## Finding the biaxial strain in the (001) plane that gives In4As2PN (Cm) a target volume per atom

This workflow looks for the biaxial strain in the (001) plane that brings the volume per atom of In4As2PN (Cm) to 24.10 Å³, with a tolerance of 0.03 Å³. The calculations use LDA in SIESTA. No run can be made at settings other than 0, +0.8, +1.6 and +2.4 %.

The first run, at 0 %, gives 23.60 Å³. So far the value is too low. It is known that stretching a crystal usually gives it more volume, and this points to +0.8 % as the next setting. The run there returns 23.77 Å³. The last two results define a straight line that reaches the target at about +2.35 %. Since the closest setting available is +2.4 %, the next run uses it and gives 24.10 Å³. This value matches 24.10 Å³ within the tolerance, which ends the search.

The table below lists every run described above, in the order in which it was made.

```
strain (%)  volume per atom (Å³)
0                          23.60
0.8                        23.77
2.4                        24.10
```